The question here is at which pressure the lattice parameter c of Y2CdSe4 (P3m1) reaches 12.137 Å, within 0.005 Å. We answer it with revTPSS calculations in VASP. The list of possible settings is short: 0, 0.5, 1 and 1.5 GPa. Nothing outside that list can be run.

A first run at 1 GPa gives 12.166 Å. The value so far is too high. We know that pressure usually shortens the lattice parameters, so the next setting should be on the side this points to. That is 1.5 GPa, and it gives 12.134 Å. Close enough, so no further runs are needed.